## Screening crystals that contain magnesium by minimum direct gap

We search 10 crystals that contain magnesium for a minimum direct gap of 2.756 eV, allowing 0.090 eV. One candidate at a time is calculated with LDA in VASP. The formation energy of every candidate is already known from earlier calculations. The table lists these values.

\begin{tabular}{lr}
\hline
candidate & formation energy (eV/atom) \\
\hline
MgZn4SeS4 (R3m) & -0.957 \\
MgZnTe2 (P3m1) & -0.591 \\
MgSnO3 (P4mm) & -2.085 \\
MgHfN2 (P3m1) & -1.721 \\
Mg4ZnCdO6 (P2/m) & -2.528 \\
Mg3Te2Se (P3m1) & -0.952 \\
Mg3Cd5Te6Se2 (R3m) & -0.588 \\
Mg6Te4SeS (P3) & -1.000 \\
Mg2Sc2AlGaO8 (Pm) & -3.298 \\
Mg3Cd4HgTe8 (Pm) & -0.504 \\
\hline
\end{tabular}

The choice of candidate rests on a trend from earlier results for crystals that contain magnesium. Those with a higher formation energy mostly show a smaller minimum direct gap. Starting with Mg2Sc2AlGaO8, the minimum direct gap comes out as 3.858 eV. Too high, so we move to a higher formation energy. For Mg4ZnCdO6, with -2.528 eV/atom, the result is 2.761 eV. This crystal is the one sought, and the search ends.